We look for the pressure that gives Ta3VO10 (Pm) a minimum direct gap of 1.60 eV, within 0.01 eV. Each run is a PBEsol calculation in CP2K 2026.2. Runs were possible at a fixed set of settings only. These were 0, 2.5, 5 and 10 GPa.

The search begins at 0 GPa, with a result of 1.53 eV. The search began at an extreme setting. The result came out too low. Only settings on one side can raise it, so 2.5 GPa is next. The new value is 1.56 eV.

A linear estimate from the last two results points to about 5.8 GPa. We run the closest setting, 5 GPa, and get 1.60 eV. That meets the target of 1.60 eV, so the search is over.